At which strain along [100] under uniaxial stress does SrRuO3 (I4/mcm) have a density of 6.312 g/cm³, within 0.005 g/cm³? The calculations below, done with SevenNet-0 in SevenNet, answer this. The available settings for runs are -2.4, -1.2, 0, +1.2 and +2.4 %, and no others.

Starting at 0 % gives 6.266 g/cm³. The value so far is too low. Since stretching a crystal usually lowers its density, the next run was -1.2 %, which gave 6.288 g/cm³. The last two runs give a linear estimate of about -2.5 %. The next run is at -2.4 %, the nearest setting, and gives 6.310 g/cm³. This lies within the tolerance of the target, which ends the search.